The goal is a formation energy of -1.8370 eV/atom, within 0.0800 eV/atom, for In2O3 (R-3c). The setting to adjust is the share of In replaced by Al, and each run uses LDA in ABINIT 10.8.3. For this exercise, the available settings are limited to 0, 25, 50, 75 and 100 %.

We start at 25 % and obtain -2.2355 eV/atom. With the result below the target and only one run done, the direction is unclear. A run at 0 % gives -1.8760 eV/atom. This result lies within the tolerance, and the search ends here.